For 8 crystals of four elements, the task is to find one whose volume per atom equals 10.16 Å³ within 0.70 Å³, by calculating the volume per atom of single candidates in SIESTA with PBEsol.

The table below lists the candidates together with their mean atomic mass, which is available beforehand.

```
candidate    structure  mean atomic mass (u)
GeBi2Te2Se2       Imm2                129.10
Ba2ZnWO6         Fm-3m                 61.99
Ga3InB4O12         R32                 27.96
Li2TaSbO6           R3                 41.26
Zn4Cd4Te5S3       P3m1                 90.33
Re2MoSeO12        P4mm                 46.21
Ta3AgPtW3         Pmmm                174.66
Sr2LuVO6        P4/mmm                 49.71
```

In earlier results for crystals of four elements, the mean atomic mass and the volume per atom mostly rise together: a higher mean atomic mass goes with a larger volume per atom. This trend is used in selecting the next candidate.

A first calculation for Ta3AgPtW3 gave a volume per atom of 16.39 Å³. As the last result is too high, GeBi2Te2Se2, with a lower mean atomic mass (129.10 u), was calculated next and gave 30.97 Å³. This step, with GeBi2Te2Se2, went the wrong way despite the rule of thumb, and the mean atomic mass alone clearly does not settle the matter. The search is continued. To bring the value down, the search moved to a lower mean atomic mass: Ga3InB4O12, with 27.96 u, gave 9.54 Å³. With this result inside the tolerance, the search among the crystals was concluded after three runs.